This search looks for the isotropic strain at which the shortest interatomic distance of VAs (CsCl type) comes to 2.64 Å, within 0.01 Å. Each run uses PBE in the unnamed plane-wave code. Only the values -0.55, 0, +0.55 and +0.95 % can be sampled in the calculations.

At 0 %, the first run gives 2.66 Å. The last value was too high. It is known that stretching the lattice lengthens the bonds. This points to -0.55 % as the next setting. The run gave 2.64 Å. The result is within the tolerance, so the search stops. In total we made two runs.